### Which biaxial strain in the (0001) plane gives PtMoTe4 (P-6m2) the wanted density of states near the Fermi level

I looked for the biaxial strain in the (0001) plane at which the density of states near the Fermi level of PtMoTe4 (P-6m2) comes to 0.423 states/eV per atom, within 0.006 states/eV per atom, using PBE in CP2K. The crystal structures had been relaxed with rev-vdW-DF2 before these calculations. We can only run the calculations at -2, -1, 0, +1 and +2 %.

The first setting is +2 %. The result is 0.531 states/eV per atom. With the first run at the limit of the range giving a value that was too high, every remaining setting lies on one side of it. Next in line was +1 %, which gave 0.484 states/eV per atom. A straight line through the last two runs reaches the target at about −0.3 %. The nearest available setting is 0 %, which gives 0.445 states/eV per atom. The linear estimate from the last two runs is about −0.6 %. The closest setting available is −1 %, giving 0.421 states/eV per atom. The result is within the tolerance. The search is finished after four runs.